To answer at which strain along [100] under uniaxial stress the uniaxial stress of Nb2Co3Ru3 (P-4m2) reaches −0.806 GPa within 0.200 GPa, runs with PET-OMat-S in UPET are carried out. Within this work, runs are possible at -1, -0.5, +0.5 and +1 % and at no other settings.

A first run is made at +1 % and gives 1.516 GPa. It is known that more stretching needs more tensile stress. With the present value too high, the next run therefore uses −0.5 %, which yields −0.847 GPa. The tolerance is satisfied at this point, which concludes the search. Between the runs, interpolation places exactly −0.806 GPa at about −0.474 %.